## Target uniaxial stress of B3AsP2 (I-4m2): scan over strain along [100] under uniaxial stress

The question was at which strain along [100] under uniaxial stress the uniaxial stress of B3AsP2 (I-4m2) would come to 2.00 GPa, with a tolerance of 0.40 GPa. Calculations with r2SCAN+D3(BJ) in GPAW 26.7.0 were used to answer it. The available settings were -1, -0.5, +0.5 and +1 %, and no runs were made at other values.

We started at +1 %, which gave 3.70 GPa. The value at that point was too high. Since more stretching needs more tensile stress, the next run used -0.5 %, which gave -1.93 GPa.

A linear estimate from the last two runs put the target at about +0.55 %, so we ran at +0.5 %, the closest setting available. It gave 1.88 GPa. With this result inside the tolerance, the search was complete after three runs.